Finding the strain along [001] under uniaxial stress that gives AlAgB4C4 (P2/m) a target volume per atom

We determine, through calculations with PBE in VASP, the strain along [001] under uniaxial stress at which the volume per atom of AlAgB4C4 (P2/m) equals 9.68 Å³ within 0.01 Å³. Because the runs could be performed only at -1, -0.5, 0, +0.5 and +1 %, the search for the wanted value is restricted to these settings.

At −1 %, the initial run gives 9.63 Å³. The value so far was too low. Because stretching a crystal usually gives it more volume, the next run used −0.5 %, which gave 9.66 Å³. A straight line through the last two runs reaches the target at about −0.17 %. The nearest available setting is 0 %, which gives 9.69 Å³. This meets the target of 9.68 Å³ within the tolerance, and the search stops.